For CaMg2As2 (P-3m1), we search for the biaxial strain in the (0001) plane that gives a volume per atom of 22.726 Å³, with a tolerance of 0.040 Å³. The calculations use PBEsol in VASP 6.6.1. Runs can only be done at the following settings: -0.75, 0, +0.75 and +1.5 %.

The first run, at 0 %, gives 22.945 Å³.

A value that is too high has to be corrected, and because stretching a crystal usually gives it more volume, the correction means going to -0.75 %. That run gives 22.707 Å³.

The result lies within the tolerance, which completes the search.